The aim is to find, among 9 crystals that contain indium, a crystal with a longitudinal speed of sound of 3.623 km/s, accepted within 0.060 km/s. Each candidate is calculated separately with PET-MAD-S 1.6, using UPET 0.3.1. The table below lists the mean nearest-neighbour distance of each candidate, taken from earlier calculations.

```
candidate     structure  mean nearest-neighbour distance (Å)
Sc3AlIn2N6         P3m1                                 2.06
AlIn2SbP2         P-3m1                                 2.71
Ga2InSbAsP       Pmn2_1                                 2.48
Al3Ga2InSb6        P31m                                 2.68
InCuSeS             P-4                                 2.39
ScIn5N6            P3m1                                 2.14
GaInB2Sb4            Cm                                 2.42
GaIn3Sb4             Cm                                 2.74
AlGaIn2SbAs3       Amm2                                 2.55
```

Among crystals that contain indium, a larger mean nearest-neighbour distance has mostly gone with a lower longitudinal speed of sound in earlier results. This trend guides the choice of candidates. For the first candidate, GaInB2Sb4, the calculation gives 4.344 km/s. Since the value is too high, a candidate with a larger mean nearest-neighbour distance is chosen next. This is AlGaIn2SbAs3, whose mean nearest-neighbour distance is 2.55 Å, and its result is 4.291 km/s. The last result exceeds the target, so AlIn2SbP2 is calculated next, with a larger mean nearest-neighbour distance of 2.71 Å. It gives 4.287 km/s. To bring the value down, the next candidate should have a larger mean nearest-neighbour distance. The choice is GaIn3Sb4, at 2.74 Å, which gives 3.625 km/s. The search is complete after four runs, because this crystal matches the target within the tolerance.